Using PBEsol in Quantum ESPRESSO 7.5, I searched for the biaxial strain in the (0001) plane at which HfZn2GeO6 (R3) has a density of 7.52 g/cm³, within 0.01 g/cm³. I can only run the calculation at the following settings: -0.8, 0, +0.8 and +1.6 %.

The first run, at +1.6 %, gives 7.32 g/cm³. So far the value is too low. Since stretching a crystal usually lowers its density, I moved to +0.8 %, which gives 7.39 g/cm³. Drawing a straight line through the last two points puts the target at about -0.69 %. At -0.8 %, the closest available setting, the result is 7.52 g/cm³. With this result the search is finished, after three runs in total.